The question is which thickness of a film with (100) faces brings the work function of TiNiSi2 (Pmn2_1) to 4.195 eV within 0.003 eV. It is answered by runs with revPBE in GPAW. The crystal structures used here were relaxed beforehand with PBE. Runs are possible only at 3.8, 5.7, 7.6 and 9.5 Å.

The first run, at 3.8 Å, gives 4.401 eV. The first run used an end setting. Its result is too high. So the remaining candidates all lie on one side. The run at 7.6 Å comes next. It yields 4.197 eV. The result is close enough to the target. No further runs are needed.